# Searching films with (110) faces for a target electron affinity

Using GPAW 26.7.0 at the HSE06@PBE level, I search 14 films with (110) faces for an electron affinity of 4.276 eV, with a tolerance of 0.100 eV, calculating one candidate at a time. The structures used here had been relaxed beforehand with PBEsol, a different method.

The band gap of each candidate is known from earlier calculations and is listed in the table below.

\begin{tabular}{lrrr}
\hline
candidate & crystal structure & film & band gap (eV) \\
\hline
AlGaInP3(110) & C222\_1 & 15.9 Å & 1.4 \\
YAl2N3(110) & Cmc2\_1 & 10.0 Å & 3.1 \\
ZnSe(110) & zinc blende & 8.0 Å & 2.9 \\
Pb5Te2Se3(110) & C2/m & 8.3 Å & 1.4 \\
BaO(110) & rock salt & 9.8 Å & 2.6 \\
ZnBeO2(110) & I-42d & 4.5 Å & 4.6 \\
BeTe(110) & zinc blende & 9.9 Å & 2.2 \\
GeSnSeS(110) & Pmc2\_1 & 14.6 Å & 1.3 \\
HfNF(110) & half-Heusler & 5.4 Å & 4.0 \\
Sr2InPO6(110) & Fm-3m & 5.4 Å & 3.5 \\
BAs(110) & zinc blende & 6.7 Å & 1.2 \\
ZnSnSb2(110) & – & 9 Å, Sb at the surface & 0.5 \\
LiCl(110) & rock salt & 9.0 Å & 6.3 \\
RbCl(110) & CsCl type & 8.2 Å & 5.4 \\
\hline
\end{tabular}

For films with (110) faces, earlier results indicate that the electron affinity is mostly smaller where the band gap is larger. This guides my choice.

The first candidate is LiCl(110), for which I obtain 1.322 eV.

Too low. A crystal with a smaller band gap comes next, namely BeTe(110) at 2.2 eV, which gives 3.419 eV.

A linear estimate from the last two points gives a band gap of about 0.5 eV. I therefore calculate ZnSnSb2(110), with 0.5 eV the closest remaining, and get 4.268 eV.

The value agrees with 4.276 eV within the tolerance, so this crystal is the answer to the search.